### The mean nearest-neighbour distance of crystals that contain scandium and a search for a set value

Which of 13 crystals that contain scandium has a mean nearest-neighbour distance of 2.73 Å, within 0.03 Å? We calculate the mean nearest-neighbour distance for one candidate at a time, using MACE-MPA-0 in MACE.

We already know the mean atomic mass for all candidates. The table shows these values.

```
candidate      structure  mean atomic mass (u)
ScGa3O6               R3                 35.01
ScBr3          ReO3 type                 71.17
Lu4ScAl2GaO12         R3                 53.03
Sc2ZrO5           Cmc2_1                 32.64
ScGaInAs3           I4mm                 75.71
ScSn3As4           Pm-3m                 87.60
Y3ScGaInN6            Cm                 48.35
LaSc2TiO6          I-42m                 37.27
ScBiSeO2            Cmcm                 72.98
Y2ScGaN4             R3m                 43.56
Sc2TaNbO8             C2                 40.98
Sc3TaO7           C222_1                 38.89
Sc2Si2O7            C2/m                 23.46
```

The choice was guided by earlier results for crystals that contain scandium. In that group, those with a higher mean atomic mass mostly have a larger mean nearest-neighbour distance. Our first candidate is Lu4ScAl2GaO12, with a calculated mean nearest-neighbour distance of 2.01 Å. Since the result is too low, we look for a higher mean atomic mass. ScGaInAs3 has 75.71 u. Its result is 2.67 Å. The result is below the target. The next candidate should have a higher mean atomic mass. We choose ScSn3As4, at 87.60 u. It gives 2.86 Å. At this point no candidate is left to try in the expected range. The search rule and the earlier results put the mean atomic mass of the wanted crystal between 75.71 u and 87.60 u. The closest we found was ScGaInAs3, at 2.67 Å. The search ends without a crystal that fits.